Determination of the biaxial strain in the (001) plane at which Si7Ge3 (Imm2) attains a specified density

Calculations with PET-MAD-S 1.6 in UPET 0.3.1 are used to establish the biaxial strain in the (001) plane that gives Si7Ge3 (Imm2) a density of 3.250 g/cm³, to within 0.006 g/cm³. Only the settings -1.6, -0.8, 0, +0.8 and +1.6 % can be used for runs.

The search is begun at 0 %, where 3.295 g/cm³ is found. A value that is too high has been obtained up to this point. Given that stretching a crystal usually lowers its density, the next run is made at +1.6 %. The result is 3.237 g/cm³.

Between 0 % and +1.6 % the target must be crossed, so +0.8 % is taken next, with the result 3.265 g/cm³. No available setting gives a result within the tolerance. The target of 3.250 g/cm³ lies between the results for +0.8 % and +1.6 %, which are neighbouring settings, but neither result is close enough. The closest is obtained at +1.6 %, with 3.237 g/cm³. A straight line between the two results reaches the target at about +1.23 %.

In the table below, each run is given in the order in which it was performed.

| strain (%) | density (g/cm³) |
|---|---|
| 0 | 3.295 |
| 1.6 | 3.237 |
| 0.8 | 3.265 |